The question is at which biaxial strain in the (001) plane the volume per atom of BaTiO3 (P4mm) reaches 12.920 Å³, within 0.010 Å³. It is answered by PET-MAD-S 1.6 calculations in UPET 0.3.1. Runs may be carried out at -0.75, 0, +0.75 and +1.5 %, and at no other settings.

The first run is made at 0 %, and 12.944 Å³ is obtained. It is known that stretching a crystal usually gives it more volume. With the current value too high, the search was therefore moved to −0.75 %, which gave 12.890 Å³. The search ends without a setting inside the tolerance. Of the two neighbouring settings −0.75 % and 0 %, whose results enclose the target of 12.920 Å³, the closer one is 0 %, at 12.944 Å³. Linear interpolation between them places 12.920 Å³ at about −0.33 %.